Among 14 crystals that contain manganese, we look for a Debye temperature of 495.4 K, within 10.0 K. The Debye temperature of each candidate is calculated in turn, with MACE-MPA-0 in MACE.

For each candidate, the volume per atom is known from previous calculations. We list these values first.

```
candidate    structure  volume per atom (Å³)
MnFe2Ni9          Cmmm                 11.25
Mn3Cu2AuSn2         Pm                 15.89
MnCrO4          P2_1/m                 10.62
MnB2            P6/mmm                  7.14
MnFePt            Fmm2                 13.82
Mn2FeNi4Pt        P4mm                 12.06
MnZn5O6             Cm                 12.70
Mn2BeSeS2         P3m1                 19.92
MnFeCo2         P4/mmm                 11.73
NaLiMn2S4           Pm                 21.91
Mn2CdFe4Pb        R-3m                 14.45
Sc5MnAl2C2      I4/mmm                 17.02
Mn6ZnHgCN       P4/mmm                 12.13
MnNi6Pd5        P4/mmm                 13.09
```

Among crystals that contain manganese, a larger volume per atom has mostly gone with a lower Debye temperature in earlier results. This tells us where to look first.

We start with MnFePt. Its Debye temperature is 330.0 K.

To bring the result up, we pick a crystal with a smaller volume per atom, namely MnCrO4 at 10.62 Å³. The calculation gives 532.2 K.

A linear estimate from the last two results points to a volume per atom near 11.20 Å³. The closest remaining candidate is MnFe2Ni9 (11.25 Å³), which gives 509.3 K.

Since we are above the target, we move to a larger volume per atom. The candidate is MnFeCo2 (11.73 Å³), and it gives 497.8 K.

At 497.8 K, MnFeCo2 meets the target of 495.4 K, and the search ends after four runs.